We look for the strain along [1-100] under uniaxial stress that brings the volume per atom of CdTe (wurtzite) to 33.92 Å³, within 0.01 Å³, using PBEsol calculations in GPAW. Only the settings 0, +0.5, +1 and +1.5 % are available for runs.

At 0 % the first run gives 33.87 Å³. +0.5 % is chosen next, because the value is too low and stretching a crystal usually gives it more volume. It gives 33.92 Å³. This matches the target of 33.92 Å³ within the tolerance, so the search ends after two runs.